This section searches 11 crystals of space group R-3 for one with a bulk modulus of 163.15 GPa to within 2.00 GPa, calculating the bulk modulus of each candidate in turn with PBE in VASP. The formation energy of each candidate, known from earlier calculations, is listed below.

| candidate | formation energy (eV/atom) |
|---|---|
| ZnGeCl6 | -0.77 |
| Li2TaNbO6 | -2.65 |
| Al3GaO6 | -2.71 |
| Zr8O13 | -3.11 |
| ZnSnO3 | -1.51 |
| Pr2TiAlO6 | -3.25 |
| Y2ScAlO6 | -3.39 |
| WSO6 | -1.22 |
| Li2WGeO6 | -2.01 |
| ZnGeO3 | -1.55 |
| ScAlO3 | -3.22 |

Among crystals of space group R-3, a higher formation energy mostly goes with a lower bulk modulus, according to earlier results. The choice of the next candidate follows this trend.

The search begins with ZnSnO3, for which the calculated bulk modulus is 142.24 GPa. Below target, so the next choice is Li2WGeO6, with a lower formation energy of -2.01 eV/atom. It yields 161.63 GPa. This is within the tolerance of the target, so this crystal is the one sought.